# Finding the pressure that gives PbS (CsCl type) a chosen density

Below, the pressure is varied for PbS (CsCl type) until its density lies within 0.04 g/cm³ of 8.60 g/cm³. The calculations were done in the unnamed code with HSE06. Calculations are available only at the following settings: 0, 1.5, 3 and 6 GPa.

Starting at 6 GPa, we obtain 9.08 g/cm³. We know that pressure raises the density. With the value too high, the next run uses 3 GPa and gives 8.72 g/cm³.

A straight line through the last two runs reaches the target at about 2.0 GPa. The nearest setting available is 1.5 GPa, which gives 8.53 g/cm³. The target of 8.60 g/cm³ lies between the results for 1.5 GPa and 3 GPa, two neighbouring settings, and neither comes close enough. The best available is 1.5 GPa at 8.53 g/cm³. Interpolating linearly between them puts the target at roughly 2.1 GPa.